### A screen of crystals of space group C2 that contain aluminium by formation energy

The question here is which of 10 crystals of space group C2 that contain aluminium reaches a formation energy of −0.25 eV/atom, within 0.04 eV/atom. Candidates are calculated one after the other with PBE, using VASP. Listed below is the volume per atom for each candidate, known from calculations carried out earlier.

| candidate | volume per atom (Å³) |
|---|---|
| Al3Ga2InSb6 | 31.1 |
| GaAlAs2 | 23.7 |
| Al8Cu3Rh | 15.1 |
| LaMn5Al7 | 15.5 |
| YSc2Al2GaN6 | 10.9 |
| AlGa5Sb4As2 | 27.8 |
| Al2B3Sb5 | 22.6 |
| YSc3Al2N6 | 11.3 |
| Al3GaIn2Sb6 | 32.1 |
| Al5Sb2AsP2 | 24.7 |

Among crystals of space group C2 that contain aluminium, earlier results suggest that a larger volume per atom mostly goes with a higher formation energy. The search uses this to choose the next candidate.

1. First, Al2B3Sb5 is calculated. Its formation energy is 0.27 eV/atom.
2. Too high, so the next choice is Al8Cu3Rh, whose volume per atom is smaller (15.1 Å³). The result is −0.30 eV/atom.
3. By a linear estimate from the last two results, the target corresponds to a volume per atom near 15.8 Å³. The closest remaining candidate is LaMn5Al7 (15.5 Å³), which yields −0.26 eV/atom.

This crystal meets the target of −0.25 eV/atom, which ends the search.